# Screening crystals that contain gallium for a target band gap

Target band gap 0.98 eV, tolerance 0.04 eV, among 10 crystals that contain gallium. Calculations one candidate at a time, PW91 in FLEUR. The crystal structures were relaxed beforehand with PBEsol. Each candidate's mean atomic mass is already available:

```
candidate	mean atomic mass (u)
LiGaPd2 (Heusler)	72
AlGaIn2N4 (Pm)	48
GaCuO2 (P6_3/mmc)	41
LuMgGa3In3 (P-4m2)	94
GaCu2Ag (F-43m)	76
Ga3As2P (P3m1)	65
GaW3C (Pm-3m)	127
GaAlSb2 (P3m1)	85
LuAlGa2O6 (R3)	44
Ga4AsPN2 (Pm)	52
```

The choice of candidate relies on earlier results for crystals that contain gallium, in which a higher mean atomic mass mostly came with a smaller band gap. The first candidate, LuMgGa3In3, gives 0.00 eV. Since the value is below the target, Ga3As2P follows, with its lower mean atomic mass of 65 u. It gives 0.79 eV. The last two results, joined by a straight line, place the target near a mean atomic mass of 58 u. Of the remaining candidates, Ga4AsPN2 (52 u) is closest. Result 0.00 eV. Ga4AsPN2 does not follow the rule of thumb: its result is further from the target. Other factors besides the mean atomic mass play a part. Being below the target, this result points to a crystal with a lower mean atomic mass. GaCuO2, whose mean atomic mass is 41 u, gives 0.98 eV. This crystal meets the target within tolerance, found after four runs. End of search.